We search 10 crystals that contain cobalt for one with a Debye temperature of 407.26 K, within 4.00 K, computing candidates one by one with SevenNet-l3i5 in SevenNet. The table below lists the volume per atom for each candidate, as known from earlier calculations.

```
candidate      structure  volume per atom (Å³)
TaCoIr              Imma                  14.3
CoNiRu2             P2/m                  12.6
Hf2MnCo             I4mm                  15.7
MnCoNi3Pt3         P-4m2                  13.0
CoNiPt              P3m1                  13.0
Mn3Fe9Co4           Pmmm                  11.4
TiCo2RuSi8        P4/mmm                  14.4
V4Co2Ni2SiGe3       Fmm2                  14.1
Co3NiO6               R3                   9.1
YCo3NiB           P6/mmm                  12.4
```

For crystals that contain cobalt, earlier results mostly pair a larger volume per atom with a lower Debye temperature. Candidates are picked with this in mind.

Starting from MnCoNi3Pt3, the calculated Debye temperature is 349.67 K.

With the result too low, we turn to Mn3Fe9Co4, which has a smaller volume per atom (11.4 Å³). Result: 409.10 K.

This crystal is the one sought, so the search ends after two runs.